For HfSiSn2O8 (Pmmm), we search for the biaxial strain in the (001) plane that gives a band gap of 2.519 eV within 0.030 eV. The calculations use r2SCAN in VASP. The available settings are -2, -1, 0, +1 and +2 %, and no others.

The first run, at 0 %, gives 2.376 eV.

The result falls short of the target, but one run alone does not indicate the direction. A second run at -1 % gives 2.523 eV.

The result meets the target within the tolerance, and the search stops after two runs.

The runs, interpolated, give about -0.97 % for exactly 2.519 eV.